The question: at which share of P replaced by N does the maximum zone-centre vibration frequency of InP (zinc blende) reach 440 cm⁻¹, within 5 cm⁻¹? Calculations with PBEsol in VASP 6.6.1 answer it. Only the settings 0, 25, 50, 75 and 100 % are open to us.

The search starts at 50 %, which gives 454 cm⁻¹. This value is too high. One run does not show which way to go. So a second run is made at 25 %, and it gives 429 cm⁻¹. No available setting meets the target of 440 cm⁻¹. The neighbours 25 % and 50 % bracket it. Both results miss by more than the tolerance. The nearer one is 25 %, at 429 cm⁻¹. Between the two, a straight line crosses the target near 36 %.